Calculations with PET-OMat-S in UPET were used to find the strain along [001] under uniaxial stress at which Si (diamond) has a volume per atom of 20.318 Å³, within 0.020 Å³. The settings at which runs are possible are limited to -2, -1, 0, +1 and +2 %.

At 0 %, the first run gave 20.419 Å³. It is known that stretching a crystal usually gives it more volume. With the current value too high, the search was therefore moved to −2 %, where 20.236 Å³ was found.

From a straight line through the last two runs, the target is expected at about −1.1 %. The closest available setting is −1 %, and it gave 20.331 Å³. This agrees with the target of 20.318 Å³ within the tolerance. In total, three runs were made.